Determination of the biaxial strain in the (010) plane at which SiGeSn2O8 (Cmmm) attains a target volume per atom

It was to be determined at which biaxial strain in the (010) plane the volume per atom of SiGeSn2O8 (Cmmm) comes to 10.365 Å³ within 0.010 Å³. Calculations were performed with VASP at the PBEsol level. The accessible settings are restricted to -1.5, -1, -0.5 and 0 %, and no runs are possible at any other value.

The first run, at -0.5 %, gave 10.270 Å³. A value that is too low has been obtained up to this point. Since stretching a crystal usually gives it more volume, the setting 0 % is selected next, and the result is 10.361 Å³. The tolerance is met, and the search is concluded with two runs in total.